Goal: find the share of Te replaced by Se at which the Debye temperature of ZnCu2GeTe4 (I-4) reaches 220.96 K, within 2.00 K. Calculations with SevenNet-l3i5 in SevenNet. The grid of settings is fixed at 25, 50, 75 and 100 %, so every run has to use one of these.

Starting at 100 %: 233.66 K.

Too high on the first run, which already used an extreme setting. The search can only continue on the opposite side. 50 % gives 211.55 K.

The last two runs put the target at about 71 % on a straight line. The closest setting, 75 %, gives 221.09 K.

This result is close enough to 220.96 K, and the search ends.